At what biaxial strain in the (11-20) plane does the mean nearest-neighbour distance of Ge5SnN8 (R-3m) reach 1.945 Å, within 0.002 Å? Calculations with MACE-MPA-0 in MACE 0.3.16 were used to find out. Calculations are available only at the following settings: -2.4, -1.6, -0.8 and 0 %.

At 0 %, the starting point, the result is 1.968 Å.
The value so far is too high. Since stretching a crystal usually moves its atoms apart, the next setting to try is -1.6 %, which gives 1.946 Å.
This is within the tolerance of the target, so the search stops here after two runs.